Electron affinity screening across sheets that contain sulfur

Target: an electron affinity of 5.412 eV, within 0.080 eV, among 12 sheets that contain sulfur. Each candidate is calculated separately with rev-vdW-DF2 in VASP 6.6.1. The band gap of each candidate, known from earlier calculations, is listed below.

| candidate | form | band gap (eV) |
|---|---|---|
| Sb2S2O | single layer | 1.787 |
| TiZnAs2S8 | 2 layers | 0.309 |
| WS2 | turned 180°, S over W | 1.424 |
| ZrS2 | single layer | 1.114 |
| CrGaS2Br2 | single layer | 0.414 |
| ZrSn2S6 | single layer | 0.898 |
| PdS2 | 4 layers | 0.247 |
| Pt2Se3S | 2 layers | 0.341 |
| Hf4TiSnS12 | single layer | 0.457 |
| ZrS3 | 2 layers | 1.064 |
| MoS2 | 5 layers | 0.982 |
| W2Se3S | single layer | 1.633 |

Trend for sheets that contain sulfur from earlier results: larger band gap, mostly smaller electron affinity. The search follows this trend.

The first candidate is Hf4TiSnS12. Its electron affinity comes out as 6.050 eV.

The value is above the target. The next candidate, ZrSn2S6, has a larger band gap (0.898 eV) and gives 5.875 eV.

Too high. Moving to a larger band gap, ZrS2 (1.114 eV) is calculated next and gives 5.463 eV.

This is within the tolerance of the target, so this crystal is the one sought.